Among 10 crystals that contain oxygen, a crystal is sought whose volume per atom is 16.62 Å³, to within 0.20 Å³. For this purpose the volume per atom is calculated candidate by candidate with PBEsol using GPAW. The following table gives the mean atomic mass of the candidates, which is available before any calculation is made.

```
candidate   structure  mean atomic mass (u)
CaSc2TiO6        Imm2                 27.39
TiSiO4           Cmcm                 23.32
LiAlO2           P3m1                 16.48
VAlSe2O2         Cmmm                 44.64
BaBiO3          Fm-3m                 78.86
PtWO4            Cmmm                 73.82
ScTaO4         P2_1/c                 48.32
HfSiSn2O8        Pmmm                 47.67
Cs2CdSeSO6        R3m                 53.20
ZrHfSn2O8         P-1                 52.93
```

For crystals that contain oxygen, a higher mean atomic mass has mostly been found to go with a larger volume per atom in earlier results, and the choice of the next candidate is guided accordingly.

For the first candidate, TiSiO4, the calculation gives 10.97 Å³.

To raise the result, a crystal with a higher mean atomic mass is required, and PtWO4, with 73.82 u, is selected. It gives 11.23 Å³.

A crystal with a higher mean atomic mass is needed because the last value is too low. The choice falls on BaBiO3 (mean atomic mass 78.86 u), which gives 16.56 Å³.

This crystal meets the target of 16.62 Å³ within the tolerance and is thus the one that was sought. The search required three runs.